## The volume per atom of Ba2TiSnO6 (P4/mmm) as a function of biaxial strain in the (001) plane

We searched for the biaxial strain in the (001) plane that brings the volume per atom of Ba2TiSnO6 (P4/mmm) to 13.84 Å³ within 0.04 Å³, calculating each setting with MACE-MPA-0+D3(BJ) in MACE 0.3.16. Calculations are available only at -1.5, 0, +1.5 and +3 %, so the answer is limited to these settings.

The search began at 0 %, where the value is 13.57 Å³.

So far the result is too low. Because stretching a crystal usually gives it more volume, the search continued with +1.5 % and obtained 13.85 Å³.

That is close enough to the target, 13.84 Å³, and the search stops here after two runs.